Which of the crystals that contain aluminium has the wanted minimum optical phonon frequency

The aim is a minimum optical phonon frequency of 52.99 cm⁻¹, within 2.00 cm⁻¹, among 8 crystals that contain aluminium. Each candidate gets its own LAK calculation in VASP. Earlier calculations already give the bulk modulus of every candidate, listed below.

| candidate | bulk modulus (GPa) |
|---|---|
| Al3As2P (I-4m2) | 77.7 |
| Al4As3P (Pmm2) | 77.4 |
| YScAlN3 (P3m1) | 204.3 |
| AlP (wurtzite) | 90.2 |
| Al4SbAs3 (Pmm2) | 66.5 |
| Al2InAsP2 (P3m1) | 76.2 |
| Al3Sb2As (P3m1) | 57.1 |
| AlAs (wurtzite) | 72.9 |

Previous data on crystals that contain aluminium link a higher bulk modulus to a higher minimum optical phonon frequency in most cases, and that steers which candidate comes next. AlP is calculated first and gives 130.30 cm⁻¹. With the value too high, Al4SbAs3 comes next for its lower bulk modulus of 66.5 GPa, and it gives 77.15 cm⁻¹. Above target, so the next pick is Al3Sb2As, whose bulk modulus, 57.1 GPa, is lower. Result: 53.41 cm⁻¹. That matches the target within tolerance, and the search ends with this crystal.